# Selecting from crystals that contain sodium by bulk modulus

The task is to find which of 11 crystals that contain sodium has a bulk modulus of 26 GPa, within 3 GPa. The bulk modulus is calculated for one candidate at a time with PET-OMat-S in UPET 0.3.1.

Earlier calculations give the volume per atom of each candidate, listed in the table below.

```
candidate	volume per atom (Å³)
NaGaSe2 (I-42d)	27.7
Na5Br2Cl3 (Immm)	24.9
NaLi7Se4 (P-43m)	19.2
NaNi4Sb12 (Im-3)	23.5
NaGa2CuTe4 (I-42m)	31.6
Na2TaO3 (C2/m)	12.1
Na3LiGe8N12 (Cm)	12.3
NaVH3O (P-1)	10.9
Na6SiS (P-6m2)	25.7
Na2BeSnS4 (I-4)	23.1
Na4SrSe2I2 (P4/mmm)	36.4
```

In earlier results for crystals that contain sodium, the bulk modulus has mostly been lower where the volume per atom is larger, so the volume per atom serves as a guide for picking candidates.

First up is Na2TaO3, with a result of 89 GPa. Since the value is too high, we pick NaGaSe2, whose volume per atom is larger at 27.7 Å³. The calculation gives 27 GPa. Since this matches 26 GPa within the tolerance, the search ends with this crystal.